Target change in volume per atom: a search across point defects in crystals that contain antimony

Which of 10 point defects in crystals that contain antimony has a change in volume per atom of 0.54 %, within 0.07 %? To answer this, I calculated the change in volume per atom of one candidate after another with PET-OMAD-S in UPET.

Each candidate's distance to the site's neighbours was already available from earlier calculations. I list them here.

| candidate | crystal structure | defect | mean distance to neighbours (Å) |
|---|---|---|---|
| Al7Sb6As | R3m | 14.3% Zn | 2.6294 |
| PdSbSe | P2_13 | S-doped, cell of 24 atoms | 2.5467 |
| Al3GaSb4 | P-4m2 | Ge-doped, cell of 32 atoms | 2.4642 |
| AlGaIn2Sb4 | P-4m2 | Si-doped, cell of 32 atoms | 2.6341 |
| Al4In4Sb3As5 | Cm | 12.5% Si | 2.4775 |
| AlB2SbP2 | P3m1 | Si-doped, cell of 24 atoms | 2.0335 |
| Al2Ga2Sb3As | R3m | 16.7% Sn | 2.6881 |
| GaIn4Sb5 | R3m | 5% Te | 2.9135 |
| In3SbAs2 | Pm | Te-doped, cell of 24 atoms | 2.8938 |
| AlInSbAs | R3m | 25% Se | 2.8115 |

In earlier results for point defects in crystals that contain antimony, the ones whose distance to the site's neighbours is larger mostly have a change in volume per atom that is larger. This trend, which I apply only within point defects in crystals that contain antimony, guided the choice.

The first candidate is Al7Sb6As with 14.3% Zn, whose change in volume per atom comes out as -0.81 %.

Since the result falls short of the target, the next candidate has a larger distance to the site's neighbours. I took Te-doped In3SbAs2 (2.8938 Å) and obtained 0.59 %.

With this result, the crystal meets the target value 0.54 %, and no further candidates were needed.